# Step by step: screening crystals with the Heusler structure that contain tin for their Fermi velocity

Our question: among 8 crystals with the Heusler structure that contain tin, which one has a Fermi velocity of 2.62 ×10⁵ m/s, to within 0.30 ×10⁵ m/s? Each candidate is calculated separately with PBEsol in VASP.

Here is the volume per atom for each candidate, as found in earlier calculations.

| candidate | volume per atom (Å³) |
|---|---|
| MnNi2Sn | 13.25 |
| NiRh2Sn | 14.25 |
| MnPd2Sn | 15.80 |
| CuAu2Sn | 17.28 |
| MnPt2Sn | 16.07 |
| AgAu2Sn | 18.65 |
| Au2PtSn | 17.71 |
| CoRu2Sn | 14.26 |

Among crystals with the Heusler structure that contain tin, earlier results show that the Fermi velocity is mostly higher when the volume per atom is larger. This guides our choice of candidate.

1. Starting with AgAu2Sn, we get a Fermi velocity of 9.46 ×10⁵ m/s.
2. The result is above the target. Following the rule of thumb, we move to a smaller volume per atom and choose CoRu2Sn (14.26 Å³), which gives 2.02 ×10⁵ m/s.
3. We are below the target, so we go to MnPd2Sn, whose volume per atom of 15.80 Å³ is larger. This gives 6.37 ×10⁵ m/s.

The search is now finished, and it has not found the crystal we were after. From the rule behind the search and the values computed so far, the volume per atom should fall between 14.26 Å³ and 15.80 Å³. Checking the remaining candidates shows that none of them is in this range. The nearest result came from CoRu2Sn, at 2.02 ×10⁵ m/s.